Which biaxial strain in its plane gives MnBi2Te4 (single layer) an electron affinity of 4.241 eV, within 0.020 eV? We address this with PBE calculations in SIESTA 5.4.2. Calculations are available only at 0, +1, +2 and +3 %.

Our first run uses 0 % and returns 3.927 eV. The opening run, at an extreme setting, returns too low a value. This leaves settings on one side only. With +2 %, the result is 4.244 eV.

The target, 4.241 eV, is thus met within the tolerance. In total the search took two runs. By interpolation, the setting for exactly 4.241 eV is about +1.98 %.